This section asks what pressure brings the density of ZrO2 (P4_2/nmc) to 6.276 g/cm³. A tolerance of 0.009 g/cm³ applies, and the calculations use LDA in SIESTA 5.4.2. Calculations are available only at 0, 1.5, 3 and 6 GPa.

A first run at 3 GPa gives 6.361 g/cm³. Because pressure raises the density, the search can respond to a value that is too high in a definite way. It continues with 0 GPa. That run gives 6.272 g/cm³.

This meets the target of 6.276 g/cm³ within the tolerance. Two runs were needed in total. Between the runs, the value would equal 6.276 g/cm³ at roughly 0.13 GPa.